## Screening crystals with the Heusler structure that contain iron for a target transverse speed of sound

This search identifies, among 14 crystals with the Heusler structure that contain iron, a crystal whose transverse speed of sound equals 2.99 km/s within 0.07 km/s, calculating one candidate at a time (PBEsol, VASP 6.6.1).

Already known for all candidates is the mean atomic mass, shown below.

```
candidate  mean atomic mass (u)
VInFe2                     69.4
Fe2CoRh                    68.4
FeCo2Si                    50.4
TiTaFe2                    85.1
MnAlFe2                    48.4
ScTaFe2                    84.4
ZrFe2Sn                    80.4
CrAlFe2                    47.7
VGaFe2                     58.1
FeRu2Sn                    94.2
TaFe2W                    119.1
FeRu2Pb                   116.3
FeOs2Sn                   138.8
TiFe2Sn                    69.6
```

For crystals with the Heusler structure that contain iron, earlier results link a higher mean atomic mass mostly to a lower transverse speed of sound. This guides the selection.

The first candidate, FeRu2Pb, gives 2.42 km/s.

This is too low, so a crystal with a lower mean atomic mass follows: FeRu2Sn (94.2 u), giving 2.98 km/s.

This crystal is the one sought, and the search ends.